### Locating a target density of states near the Fermi level among crystals that contain titanium

The search concerns 10 crystals that contain titanium, of which one with a density of states near the Fermi level of 1.344 states/eV per atom (within 0.040 states/eV per atom) is wanted. Each density of states near the Fermi level is calculated separately with AM05 in VASP. Earlier calculations give the following values of the volume per atom for the candidates.

```json
[
  {"candidate": "TiNbPC", "structure": "P4/mmm", "volume per atom (Å³)": 12.867},
  {"candidate": "Ti3Mn", "structure": "Cu3Au type", "volume per atom (Å³)": 15.168},
  {"candidate": "TiGe", "structure": "NiAs type", "volume per atom (Å³)": 17.365},
  {"candidate": "Ti2N", "structure": "I4_1/amd", "volume per atom (Å³)": 12.316},
  {"candidate": "TiCoGe2", "structure": "Pmn2_1", "volume per atom (Å³)": 13.899},
  {"candidate": "TiTaW2", "structure": "P4mm", "volume per atom (Å³)": 16.016},
  {"candidate": "Hf2Ti7", "structure": "Amm2", "volume per atom (Å³)": 17.611},
  {"candidate": "Ti4AlGeC2", "structure": "P-6m2", "volume per atom (Å³)": 13.281},
  {"candidate": "TiNbAl2Ni4", "structure": "P4/mmm", "volume per atom (Å³)": 12.678},
  {"candidate": "Ti4CN3", "structure": "Cmmm", "volume per atom (Å³)": 9.417}
]
```

The choice is guided by earlier results for crystals that contain titanium, in which those with a larger volume per atom mostly have a higher density of states near the Fermi level. The search starts with Ti4CN3, giving 0.360 states/eV per atom. As the value is too low, Ti3Mn is calculated next, its volume per atom being larger at 15.168 Å³. The result is 1.700 states/eV per atom. From a linear estimate through the last two results, the target corresponds to a volume per atom of about 13.640 Å³. The closest remaining candidate is TiCoGe2, with 13.899 Å³, which yields 0.590 states/eV per atom. No crystal was found. To reach 1.344 states/eV per atom, a volume per atom between 13.899 Å³ and 15.168 Å³ would be required according to the results and the search rule, and no untried candidate has one. The value for Ti3Mn, 1.700 states/eV per atom, came closest.